Calculations with PBE in VASP 6.6.1 are run on one candidate at a time to find which of 11 films that contain aluminium has a work function of 4.80 eV, within 0.07 eV. Earlier calculations supply the mean nearest-neighbour distance of the candidates, and the table below gathers these values.

| candidate | crystal structure | film | mean nearest-neighbour distance (Å) |
|---|---|---|---|
| Al6Co(010) | Immm | 7.5 Å | 2.5095 |
| AlNi(110) | CsCl type | 22.5 Å | 2.4862 |
| NbAlRu2(110) | P4/mmm | 4.4 Å | 2.5795 |
| AlFeCo2(110) | P4/mmm | 6.1 Å | 2.4193 |
| Al2NiCu(110) | P4/mmm | 6.2 Å | 2.4966 |
| YAlNi(10-10) | P-62m | 18.1 Å | 2.6612 |
| LaAl3Cu(100) | I4mm | 8.6 Å | 2.6329 |
| InAlSb2(010) | Cm | 5.7 Å | 2.9089 |
| AlNiCu(110) | half-Heusler | 5.9 Å | 2.3654 |
| Zr3Al(111) | – | 8 Å, Al at the surface | 3.0203 |
| Ba2AlSb(010) | Amm2 | 7.9 Å | 3.1701 |

In earlier results for films that contain aluminium, a smaller work function mostly appears together with a larger mean nearest-neighbour distance, and the search used this relation to decide which candidates to calculate.

The search starts with Al2NiCu(110), whose work function comes out at 4.63 eV. To bring the value up, the search turns to AlFeCo2(110), which has a smaller mean nearest-neighbour distance of 2.4193 Å. Its result is 4.76 eV. This crystal is therefore the one the search was looking for, found after two runs.